Adjustment of the uniaxial stress of ScTiN2 (Pmmn) by variation of the strain along [010] under uniaxial stress

This page records a search for the strain along [010] under uniaxial stress that gives ScTiN2 (Pmmn) a uniaxial stress of 8.24 GPa, within 0.90 GPa. All runs were made with PBE in VASP. Runs may be carried out at -2, -1, +1 and +2 %, and at no other settings.

A first run at +1 % gives 4.15 GPa.

It is known that more stretching needs more tensile stress. With the current value too low, the search was therefore moved to +2 %, which gave 7.83 GPa. The target of 8.24 GPa is reached within the tolerance. No further settings were tried.